Our question: which of 11 crystals of space group R3m that contain carbon has an elastic constant C33 of 613.41 GPa, within 20.00 GPa? We calculate the elastic constant C33 for one candidate at a time, with MACE-MPA-0 in MACE 0.3.16.

Each candidate's formation energy is known from earlier calculations. The table lists them.

```
candidate   formation energy (eV/atom)
HfWSiC                         −0.3518
NbVCS                          −0.7003
NbCrSiC                        −0.2796
Hf2Ta3V2C7                     −0.6783
GeSn2C                          0.5795
HfTa2NbC4                      −0.7398
Si8SnC                          0.2528
HfNbAl4C5                      −0.3502
ZrWSiC                         −0.3346
HfWSnC                         −0.3385
HfWGeC                         −0.3875
```

We can use a trend seen in crystals of space group R3m that contain carbon. Those with a higher formation energy mostly have a lower elastic constant C33. The first candidate is NbVCS. Its elastic constant C33 comes out at 233.87 GPa. To bring the value up, the next candidate has a lower formation energy: HfTa2NbC4 (−0.7398 eV/atom). The result is 600.56 GPa. This crystal meets the target, 613.41 GPa, and we stop after two runs.